For ZrPtSi2 (Pmn2_1), the biaxial strain in the (001) plane is varied until the strain normal to the plane is within 0.3 % of -1.3 %. The runs use LDA in SIESTA. Results can be obtained for -3, -1.5, +1.5 and +3 %, and for no setting in between or beyond.

A first run at -1.5 % yields 1.5 %. The value so far is too high. Since a crystal that is stretched in a plane usually gets thinner across it, the next setting is +1.5 %, which gives -1.2 %. The value falls inside the tolerance, which ends the search.